For AuPdSn8 (C222), the biaxial strain in the (001) plane is varied until the density is 8.12 g/cm³ within 0.01 g/cm³. All runs use PBE in GPAW 26.7.0. The settings open to calculation are -0.75, 0, +0.75 and +1.5 %, and no others.

Starting at 0 % gives 8.18 g/cm³. So far the result is too high, and because stretching a crystal usually lowers its density, the search moves to +1.5 %: 8.05 g/cm³. A linear estimate through the last two results gives about +0.69 %. Nearest available is +0.75 %: 8.12 g/cm³. Result at +0.75 %: 8.12 g/cm³. This meets the target of 8.12 g/cm³.

The table below gives every run in order of execution.

| strain (%) | density (g/cm³) |
|---|---|
| 0 | 8.18 |
| 1.5 | 8.05 |
| 0.75 | 8.12 |